# Biaxial strain in the (001) plane as a means of setting the mean nearest-neighbour distance of Rb2LuYMg8Sb8 (C2/m)

The aim here is to find the biaxial strain in the (001) plane for which Rb2LuYMg8Sb8 (C2/m) has a mean nearest-neighbour distance of 2.8872 Å, within 0.0020 Å, using PBEsol calculations in VASP. Runs are limited to -2, -1, 0, +1 and +2 %, and no intermediate settings are available.

Starting at 0 %, we obtain 2.9070 Å. Physically, stretching a crystal usually moves its atoms apart. As the value so far is too high, the next run was made with −2 %, which yields 2.8876 Å. This meets the target: at −2 % the value is 2.8876 Å, after two runs in total.